**Searching crystals of space group Pm-3m for a given band gap**

Here's the question. We have 10 crystals of space group Pm-3m. Which one has a band gap of 2.02 eV, within 0.20 eV? We calculate the band gap with PBEsol in Quantum ESPRESSO, one candidate at a time.

Each candidate has a known volume per atom from earlier calculations. They are listed below.

```
candidate  volume per atom (Å³)
Rb4I3F                   44.540
Ta3WC4                   10.749
K3TeH                    29.172
Cr3GaN                   10.772
Ba3SrS4                  30.730
Rb4Cl3F                  32.598
CaMg3F8                  10.867
SrMg3O4                  11.869
Rb4Br3F                  36.974
Li4H3I                   15.537
```

For crystals of space group Pm-3m, a larger volume per atom mostly goes with a larger band gap. That is what earlier results show. So it guides our choice. We start with K3TeH. Its band gap comes out at 2.95 eV. Above target. Next is Li4H3I, whose volume per atom is smaller, at 15.537 Å³. We get 3.40 eV. That's the wrong way for Li4H3I, even though the rule of thumb said otherwise. So the volume per atom isn't everything. The search goes on. To bring the value down, I go to a crystal with a smaller volume per atom: Ta3WC4 (10.749 Å³). It gives 0.00 eV. A linear estimate from the last two results says: volume per atom near 13.594 Å³. The nearest candidate left is SrMg3O4, with 11.869 Å³. Result: 2.04 eV. This crystal fits. The search ends here.